Using LDA in Quantum ESPRESSO, the biaxial strain in the (0001) plane was adjusted from run to run to bring the Fermi velocity of La (hcp) to 3.668 ×10⁵ m/s, within 0.008 ×10⁵ m/s. The available settings are limited to 0, +1, +2 and +3 %.

The search begins at +2 %, which yields 3.698 ×10⁵ m/s. Too high so far. To establish the direction, a second point is taken at 0 %, which yields 3.832 ×10⁵ m/s. Reversing direction, the next calculation is at +3 %. It gives 3.670 ×10⁵ m/s. The value is accepted, being within the tolerance, and the search ends.